Finding a wanted shear modulus within crystals of space group P4/nmm

Among 8 crystals of space group P4/nmm, one with a shear modulus of 139.7 GPa, within 4.0 GPa, was sought. Candidates were calculated one after another with PET-OMat-S in UPET 0.3.1. Each candidate's mean nearest-neighbour distance, as obtained in earlier calculations, is given in the following table.

```
candidate  mean nearest-neighbour distance (Å)
LaAuSb2                                 3.0598
HfMnP                                   2.4799
NaTiAs                                  2.7686
HfTiSi                                  2.7009
NbMoN                                   2.1740
CeMgBiSb                                3.1367
KMnAs                                   2.7683
TaMnP                                   2.4277
```

Earlier results for crystals of space group P4/nmm showed that those with a larger mean nearest-neighbour distance mostly had a lower shear modulus. This trend guided the choice of candidates. First, LaAuSb2 was calculated. Its shear modulus came out as 28.7 GPa. The result lay below the target. The next candidate, TaMnP, had a smaller mean nearest-neighbour distance (2.4277 Å) and gave 104.0 GPa. Too low. A smaller mean nearest-neighbour distance was sought, and NbMoN, at 2.1740 Å, gave 141.3 GPa. The match was found here, after three runs.